This search looks for the thickness of a film with (111) faces that gives CdF2 (fluorite) an electron affinity of 5.13 eV, within 0.01 eV. Each run is a calculation with WC in GPAW. These calculations start from structures relaxed with r2SCAN. The calculations could be run only at 6.2, 9.3, 12.5 and 15.6 Å.

We start at 15.6 Å. The result is 5.15 eV.

The first run sat at one end of the range of settings, and its result came out too high. That leaves settings on one side only. The next run, at 12.5 Å, gives 5.13 eV.

That counts as a match for 5.13 eV. The search stops after two runs.